# Screening crystals of three elements for a target effective electron mass

The task is to find, among 12 crystals of three elements, a crystal whose effective electron mass is 1.1 mₑ within 0.1 mₑ. Each candidate is calculated in turn with TPSS, using VASP 6.6.1.

The table below gives the band gap of each candidate, taken from earlier calculations.

```
candidate         structure  band gap (eV)
CaMg2Bi2              P-3m1           0.62
AlGa2N3                P3m1           2.17
InBN2                   R3m           0.65
MgSO4                   I-4           5.96
Ga3InO6                  Cm           1.69
Ga2TeS2              I4_1md           2.24
MgTiO3                  R3c           3.41
Mg3CdSe4                 Cm           2.14
KGeI3      cubic perovskite           0.56
Hf3Si3N8                 R3           2.82
CuAsF4                 R-3m           0.68
SiSn3C4               P-43m           1.51
```

In earlier results for crystals of three elements, those with a larger band gap have mostly had a larger effective electron mass, so we choose candidates with this in mind.

For the first candidate, KGeI3, we obtain an effective electron mass of 0.1 mₑ.

Since the value is too low, we choose AlGa2N3, with a larger band gap of 2.17 eV, and obtain 0.2 mₑ.

The target has not been reached, and so the next choice is MgTiO3, with a larger band gap (3.41 eV). This gives 1.8 mₑ.

The straight line through the last pair of results reaches the target at a band gap of about 2.87 eV. We therefore take Hf3Si3N8, whose band gap is 2.82 eV, and find 1.0 mₑ.

This crystal is therefore the one we wanted, found after four runs.